**Crystals of space group F-43m screened by longitudinal speed of sound**

The aim was to find which of 11 crystals of space group F-43m had a longitudinal speed of sound of 3.599 km/s, within 0.200 km/s. The longitudinal speed of sound was calculated for one candidate at a time with PBEsol in GPAW.

For each candidate, the mean nearest-neighbour distance from earlier calculations is given here.

```json
[
  {"candidate": "MgAl4PbO8", "mean nearest-neighbour distance (Å)": 1.976},
  {"candidate": "TiCO4", "mean nearest-neighbour distance (Å)": 1.444},
  {"candidate": "AlNiRhRu", "mean nearest-neighbour distance (Å)": 2.546},
  {"candidate": "LiAlPtSn", "mean nearest-neighbour distance (Å)": 2.753},
  {"candidate": "MgSc4ZnO8", "mean nearest-neighbour distance (Å)": 2.043},
  {"candidate": "CsNaGeH6", "mean nearest-neighbour distance (Å)": 1.916},
  {"candidate": "LuInCuAu", "mean nearest-neighbour distance (Å)": 2.880},
  {"candidate": "HfInFeCo", "mean nearest-neighbour distance (Å)": 2.662},
  {"candidate": "KAl2Ga", "mean nearest-neighbour distance (Å)": 3.024},
  {"candidate": "CsRbSnCl6", "mean nearest-neighbour distance (Å)": 2.705},
  {"candidate": "LiBeCuIr", "mean nearest-neighbour distance (Å)": 2.402}
]
```

For crystals of space group F-43m, earlier results indicated that the longitudinal speed of sound is mostly lower where the mean nearest-neighbour distance is larger. This was used to pick candidates.

1. The search began with LiAlPtSn, whose longitudinal speed of sound came out as 3.915 km/s.
2. The value exceeded the target, so the search moved to a larger mean nearest-neighbour distance, taking LuInCuAu (2.880 Å). It gave 3.490 km/s.

This crystal met the target of 3.599 km/s and was therefore the one sought.